This search concerns NbW2 (Fmmm): which thickness of a film with (010) faces gives a density of states near the Fermi level of 0.720 states/eV per atom, within 0.010 states/eV per atom? Each run is a PBE calculation in CP2K. We can only run the calculations at 4.6, 6.8, 9.1 and 11.4 Å.

First setting: 4.6 Å. Result: 1.082 states/eV per atom.

The value from the first run, made at the extreme setting, is too high. With only one direction left, we take 6.8 Å next. The result is 1.034 states/eV per atom.

Right direction, but still short. Going on to 9.1 Å gives 0.750 states/eV per atom.

The last step went the right way but not far enough, so we go further, to 11.4 Å. It gives 0.715 states/eV per atom.

The result matches the target within the tolerance, so we stop here.